## Search of crystals that contain nitrogen by minimum direct gap

Goal: a minimum direct gap of 1.25 eV, within 0.10 eV. Candidates: 12 crystals that contain nitrogen. Method: SCAN in GPAW, one candidate per run. The crystal structures were relaxed beforehand with a different method, PBEsol. The mean atomic mass of each candidate is already known:

\begin{tabular}{lrr}
\hline
candidate & structure & mean atomic mass (u) \\
\hline
Si3N4 & I-43d & 20.04 \\
AlN & zinc blende & 20.49 \\
ScInN2 & Pm & 46.95 \\
Al2GaN3 & P3m1 & 27.62 \\
ScN & P6\_3/mmc & 29.48 \\
Sr2HN & R-3m & 47.56 \\
Si2N2O & Cmc2\_1 & 20.04 \\
ScInN2 & R-3m & 46.95 \\
InN & rock salt & 64.41 \\
Ga2InN3 & Cmc2\_1 & 49.38 \\
YN & rock salt & 51.46 \\
ScN & rock salt & 29.48 \\
\hline
\end{tabular}

We choose by mean atomic mass. For crystals that contain nitrogen, a higher mean atomic mass has mostly gone with a smaller minimum direct gap.

The first candidate is Si2N2O. Its minimum direct gap comes out as 5.54 eV.

Too high. Next is InN, whose mean atomic mass is higher (64.41 u). The result is 1.23 eV.

This crystal fits. The search stops here.